### YInTe2Cl2 (single layer): solving for the biaxial strain in its plane that yields a given effective hole mass

Goal of this workflow: an effective hole mass of 0.722 mₑ (within 0.004 mₑ) for YInTe2Cl2 (single layer), reached by adjusting the biaxial strain in its plane. Each run is a PBEsol calculation in VASP 6.6.1. We started from structures that had been relaxed with PBE. Only the following settings are available for runs: 0, +1.2, +2.4 and +4.8 %.

Our first setting is +2.4 %, which gives 0.747 mₑ.

We are above the target, but one run does not give us a slope. At 0 %, the next run gives 0.711 mₑ.

A straight line through the last two runs reaches the target at about +0.7 %. The nearest available setting is +1.2 %, which gives 0.729 mₑ.

Neither 0 % nor +1.2 % gives a result within the tolerance, although the target 0.722 mₑ lies between them and no setting sits in between. We report +1.2 % as the closest, with 0.729 mₑ. Drawing a straight line between the two results suggests the target would be reached near +0.7 %.